Screening crystals that contain titanium by elastic constant C12

The question was which of 12 crystals that contain titanium has an elastic constant C12 of 61.89 GPa, within 7.00 GPa. I calculated the elastic constant C12 one candidate at a time with SevenNet-l3i5 in SevenNet 0.13.0. Here is the volume per atom for each candidate, taken from earlier calculations:

| candidate | structure | volume per atom (Å³) |
|---|---|---|
| TiZnCS | R3m | 17.528 |
| Ti2Al5Ni2Rh5 | P4mm | 13.620 |
| Ti4AlMo2Sn | R-3m | 16.342 |
| HfTi4N5 | R-3m | 10.032 |
| TiV4CN4 | P3m1 | 8.946 |
| TiAlO3 | R3c | 9.734 |
| Gd2TiAlO6 | P4/mmm | 11.176 |
| Ti3InO6 | R3 | 11.592 |
| TiTaAl5Co | P4/mmm | 15.200 |
| BaTiTe3 | P3m1 | 33.447 |
| TiNbSiC | R3m | 13.530 |
| TiTaRu2 | P4/mmm | 15.333 |

To choose, I relied on what earlier results show for crystals that contain titanium: where the volume per atom is larger, the elastic constant C12 is mostly lower. First up was TiAlO3, with a result of 183.54 GPa. To bring the value down, I chose TiZnCS, with a larger volume per atom of 17.528 Å³, and it gave 57.64 GPa. That matches the target of 61.89 GPa, so the search among the crystals ended here after two runs.